**Films with (100) faces: a search on ionisation energy**

Which of 10 films with (100) faces gives an ionisation energy of 3.957 eV? We accept results within 0.100 eV. Calculations use RPBE in GPAW, one candidate at a time. The geometries come from an earlier relaxation with PBEsol.

The table below shows the band gap for each candidate. These values come from earlier calculations.

| candidate | crystal structure | film | band gap (eV) |
|---|---|---|---|
| GeSnO4(100) | Cmmm | 12.9 Å | 0.7 |
| Si5Ge2C3(100) | C2 | 11.4 Å | 0.3 |
| Zr3Se2O4(100) | – | 8 Å, Se at the surface | 1.9 |
| K2PtH4(100) | I4/mmm | 14.2 Å | 2.7 |
| HfO2(100) | P4_2/nmc | 10.7 Å | 3.8 |
| ZrO2(100) | – | 8 Å, O at the surface | 3.7 |
| AlFeF5(100) | Immm | 7.2 Å | 0.2 |
| Sn2SeS(100) | Pmn2_1 | 6.2 Å | 0.7 |
| TaNO(100) | C2/m | 12.4 Å | 2.1 |
| Si2Sn(100) | I4_1/amd | 6.1 Å, H-capped | 1.0 |

For films with (100) faces, earlier results link band gap and ionisation energy. A larger band gap usually means a higher ionisation energy. The choice follows that link. The search begins with HfO2(100), which gives 5.504 eV. Since the value is too high, we look for a smaller band gap. TaNO(100) has 2.1 eV. It gives 6.778 eV. The rule of thumb fails for TaNO(100). Its result moved away from the target, so the band gap is not the whole story. Since the value is too high, we look for a smaller band gap. AlFeF5(100) has 0.2 eV. It gives 3.965 eV. The result is close enough to the target. So this crystal is the one we wanted.